Here the goal is a formation energy of -0.9810 eV/atom, to within 0.0900 eV/atom, among 15 crystals that contain chromium. I did the calculations one by one with PBE in Quantum ESPRESSO 7.5.

The mean atomic mass is already known for every candidate, as listed below.

```
candidate,structure,mean atomic mass (u)
Cr3MoO8,Cmmm,32
Cr2TlCo,Heusler,92
Cr6CoCu,P-6m2,54
CrGa2O4,spinel,36
TaNb4CrN6,P3m1,57
Cs6Cr2O5,Cm,75
Cr2PdRuP4,P-3m1,54
Cr3Ga,Pm-3n,56
CrSi,CsCl type,40
NbCrO4,I-4m2,35
Cr2AlC,P6_3/mmc,36
CrNi6Mo,Pmm2,63
Cr2TeSe,P-6m2,78
Cr3In2,R-3m,77
LiCrSeS,R3m,42
```

Among crystals that contain chromium, a higher mean atomic mass has mostly gone with a higher formation energy in earlier results. I relied on that when picking candidates. I began with Cr3MoO8. Its formation energy comes out at -1.9457 eV/atom. That is too low. The next candidate has a higher mean atomic mass. It is Cr6CoCu, at 54 u, and it gives 0.2979 eV/atom. This is too high, so a crystal with a lower mean atomic mass is next: NbCrO4, with 35 u. It gives -2.3339 eV/atom. Linearly, the last two results point to a mean atomic mass of about 45 u. The nearest remaining crystal is LiCrSeS with 42 u. It comes out at -0.9118 eV/atom. This crystal is the one I was searching for.